Finding the biaxial strain in the (001) plane that gives BaSr3O4 (Pm-3m) a target strain normal to the plane

Question: at which biaxial strain in the (001) plane does the strain normal to the plane of BaSr3O4 (Pm-3m) reach 0.64 %, within 0.06 %? Calculations with rigid-ion Morse in LAMMPS answer it. Runs are possible only at -2, -1, +1 and +2 %.

First run at +2 %: -0.60 %. The current result is too low. This points to +1 %, because a crystal that is stretched in a plane usually gets thinner across it, and the run at +1 % gives -0.31 %.

The linear estimate from the last two runs is about -2.3 %, so the next run is at -2 %, the nearest setting: 0.65 %. This is within tolerance of the target, so the search ends.